Worked exercise: searching crystals of space group Amm2 that contain oxygen for a given mean nearest-neighbour distance

Exercise: search 8 crystals of space group Amm2 that contain oxygen for a mean nearest-neighbour distance of 1.67 Å. The tolerance is 0.02 Å. We calculate one candidate at a time with PBEsol in Quantum ESPRESSO.

The mean atomic mass of each candidate is already known. It is listed below.

| candidate | mean atomic mass (u) |
|---|---|
| Be3CdO4 | 25 |
| SiPbO3 | 57 |
| SrCaTa2O6 | 59 |
| LiNbO3 | 30 |
| VIn2PO8 | 37 |
| La2YScO6 | 51 |
| BaCaZr2O6 | 46 |
| KLaTi2O6 | 37 |

Among crystals of space group Amm2 that contain oxygen, a higher mean atomic mass mostly goes with a larger mean nearest-neighbour distance. This is known from earlier results. It helps us choose the next candidate.

The first candidate is LiNbO3. Its mean nearest-neighbour distance comes out as 1.87 Å. This is too high. So we choose a crystal with a lower mean atomic mass: Be3CdO4, with 25 u. It gives 1.67 Å. The result agrees with the target 1.67 Å within the tolerance. The search ends with this crystal after two runs.